With r2SCAN+D3(BJ) in the unnamed plane-wave code, the minimum direct gap of 14 crystals of four elements is calculated in turn to find one within 0.10 eV of 1.55 eV. Earlier calculations give the volume per atom of each candidate:

| candidate | structure | volume per atom (Å³) |
|---|---|---|
| Zn5CdTe5Se | P3m1 | 28.109 |
| GaIn3Se3S | P3m1 | 27.550 |
| ZrSn2SeS5 | P3m1 | 23.425 |
| GeSnSe2S2 | P3m1 | 22.953 |
| YScGaN3 | P3m1 | 11.630 |
| LiH3CS3 | Pna2_1 | 18.006 |
| Sr3LiNbO6 | R-3c | 13.901 |
| TiSn2Se2S4 | C2/m | 22.980 |
| HC4IN | P-1 | 15.100 |
| Ba2HfTiO6 | P4/mmm | 13.532 |
| MgSi2SnO7 | C2 | 11.162 |
| WMoTe2Se2 | P3m1 | 22.888 |
| CdMoTeO6 | P-42_1m | 13.880 |
| BaBiIO2 | Cmcm | 24.974 |

Among crystals of four elements, a larger volume per atom mostly goes with lower values of minimum direct gap, according to earlier results. The search uses this.

For YScGaN3, the first candidate, the minimum direct gap is 2.19 eV. This is more than the target, which points toward a larger volume per atom. HC4IN, with 15.100 Å³, gives 1.52 eV. This is the crystal that was looked for, and the search ends.